## Finding a crystal with a chosen ionisation energy among single layers

Our task is to find, among 14 single layers, a crystal whose ionisation energy is 7.94 eV, within 0.06 eV. We use PBE in GPAW and calculate one candidate after another.

Each candidate's band gap is known from earlier calculations, as shown in this table:

| candidate | band gap (eV) |
|---|---|
| Ga2In6Se5S3 | 1.546 |
| ZrHfPt2Se8 | 0.893 |
| SnPbCl4 | 2.478 |
| Al3Se2S | 2.013 |
| TiSn3SeS7 | 0.533 |
| TiBrN | 0.615 |
| Bi5SbTe9 | 0.856 |
| V3ReS8 | 0.204 |
| Mg2ZnCl6 | 4.749 |
| AlBSb2 | 0.586 |
| MnNiP2S6 | 0.179 |
| Hf2TiSe2S4 | 0.388 |
| HgSnCl4 | 1.965 |
| Sc2Ge2S5 | 1.048 |

We can use a trend seen in earlier results for single layers. Those with a larger band gap mostly have a higher ionisation energy, which tells us where to look.

1. We begin with MnNiP2S6, and the result is 5.27 eV.
2. That is too low, so next we try a crystal with a larger band gap: Mg2ZnCl6, whose band gap is 4.749 eV. It gives 7.97 eV.

So this is the crystal we were looking for, and the search stops here after two runs.